This section follows a search for the strain along [001] under uniaxial stress that gives Si3Ge3N8 (C2) a transverse strain of 0.406 %, within 0.080 %, the transverse strain being calculated with PET-OMat-S+D3(BJ) in UPET 0.3.1. It should be kept in mind that the available settings are restricted to -2.4, -1.2, +1.2 and +2.4 %, and no calculation can be performed between or beyond them.

At +1.2 %, the starting point, the result is −0.409 %.

It is known that a crystal that is stretched in one direction usually shrinks across it. With the current value too low, this fixes the side on which the search must continue, and the run with −1.2 % returned 0.404 %. This lies within the tolerance, and the search ends here.